Among 12 crystals that contain sodium, one with a formation energy of -2.627 eV/atom, within 0.100 eV/atom, is to be found. Candidates are calculated one at a time with LDA in VASP 6.6.1. The candidates and their mean nearest-neighbour distance, taken from earlier calculations:

| candidate | mean nearest-neighbour distance (Å) |
|---|---|
| NaLaZr2O6 (Cm) | 2.11 |
| NaBiF4 (R-3m) | 2.31 |
| NaBSe2 (P3m1) | 2.16 |
| Na3Ta2SbO9 (P-3m1) | 2.11 |
| NaLiTaVO6 (R3) | 1.88 |
| NaBiS2 (I4_1/amd) | 2.78 |
| NaAg2PS4 (P-42_1m) | 2.23 |
| Cs4BaNa7 (P-3m1) | 3.90 |
| NaLi2Sb (P6_3mc) | 2.80 |
| Na3InSe2 (Pmmm) | 2.73 |
| Na2Li2TeSe (P4mm) | 2.73 |
| NaAg2BiS4 (I-42m) | 2.49 |

Previous results for crystals that contain sodium indicate that a larger mean nearest-neighbour distance mostly comes with a higher formation energy. Candidates were chosen with this in mind.

1. The search starts with NaBiS2, for which a formation energy of -0.833 eV/atom is obtained.
2. Since the last value exceeds the target, a candidate with a smaller mean nearest-neighbour distance is chosen. NaLaZr2O6 (2.11 Å) gives -3.535 eV/atom.
3. Linear estimate: a mean nearest-neighbour distance of about 2.34 Å. Nearest remaining candidate: NaBiF4, at 2.31 Å. Result: -2.714 eV/atom.

The target of -2.627 eV/atom is met by this crystal. The search is complete after three runs.